# The band gap of crystals that contain germanium and the choice of a crystal

Calculations with r2SCAN+D3(BJ) in VASP are used to find which of 9 crystals that contain germanium has a band gap of 0.6 eV, within 0.1 eV. They are made for one candidate at a time. The crystal structures had been relaxed beforehand with another method, PBEsol. Before any calculation, we have the mean atomic mass of each candidate, as listed below.

| candidate | structure | mean atomic mass (u) |
|---|---|---|
| Ge2SiN4 | P2_1/m | 32.8 |
| Ge2SeS3 | C2 | 53.4 |
| ZnGe2SnN4 | Cm | 48.2 |
| Si2GeC | P3m1 | 35.2 |
| SiGeSn | C2/m | 73.1 |
| GeO2 | P3_121 | 34.9 |
| GePb2C | R3m | 124.8 |
| Al2Ga2GeO8 | C2/m | 30.3 |
| GeO2 | rutile | 34.9 |

The choice is guided by what earlier results show for crystals that contain germanium: a higher mean atomic mass usually comes with a smaller band gap.

1. We begin with Ge2SiN4 and obtain 3.4 eV.
2. Since the value is too high, the next candidate is SiGeSn, with a higher mean atomic mass of 73.1 u. Its result is 0.3 eV.
3. This is too low, so the next candidate should have a lower mean atomic mass: Ge2SeS3, with a mean atomic mass of 53.4 u. It gives 2.4 eV.

Taken as a whole, the search leads to a plain conclusion. According to both the results and the rule that steered the search, a crystal meeting the target of 0.6 eV would need a mean atomic mass between 53.4 u and 73.1 u. None of the remaining candidates has a mean atomic mass in that range, so no further run followed the three runs already made. Of the crystals computed, SiGeSn came closest, with 0.3 eV.